For PbSe (rock salt), the pressure should be -0.9 GPa, within 0.3 GPa. Which volume per atom gives this? PBEsol+D3(BJ) calculations in VASP are used to find out. We can run the calculation at 26.145, 27.295, 27.409, 27.78, 28.207, 28.324 and 28.713 Å³ only.

At 26.145 Å³, the first run gives 2.4 GPa.

The value so far is too high. We know that a smaller volume means a higher pressure. So the next setting is 27.295 Å³. It gives -0.1 GPa.

Draw a straight line through the last two results. It meets the target near 27.66 Å³. So the next run is at 27.78 Å³, which gives -1.0 GPa.

That is close enough. The search took three runs.